At which strain along [010] under uniaxial stress does the minimum direct gap of BaSiN2 (Cmce) reach 3.037 eV, within 0.004 eV? Calculations with PBE in GPAW can answer this. Runs were possible at a fixed set of settings only. These were -1, 0, +1 and +2 %.

A first calculation at 0 % gives 3.009 eV.

This falls short of the target. A single run cannot show the trend, so we test -1 %. It gives 3.037 eV.

The value is within the tolerance. No further runs are needed.